Calculations with PBEsol in VASP 6.6.1 are used, one candidate at a time, to find which of 15 crystals of space group P3m1 has a mean nearest-neighbour distance of 2.4960 Å to within 0.0300 Å. Each candidate's mean atomic mass is known in advance, as the following table shows.

```
candidate    mean atomic mass (u)
NaLiO2                         15
Pb3TeSeS                      143
NaCu4Se3S                      61
YAl3In2N6                      40
ScAuSe2                       100
Mn3Cu3Sb2As                    75
AgGaS2                         60
MgSiAs2                        51
CuAgAuBi                      144
ZnHgS2                         83
GaB3Sb2As2                     62
AlGaBAs3                       55
Zn5SnS6                        53
GaBPN                          31
TaGaGeC                        84
```

For crystals of space group P3m1, earlier results indicate that a higher mean atomic mass usually comes with a larger mean nearest-neighbour distance. The search uses this as a guide.

1. A first calculation for YAl3In2N6 yields 2.1694 Å.
2. Since the value is too low, a crystal with a higher mean atomic mass is chosen next. This is Mn3Cu3Sb2As, with 75 u, and it gives 2.5137 Å.

Since the result is close enough to the target of 2.4960 Å, this is the crystal sought, found after two runs.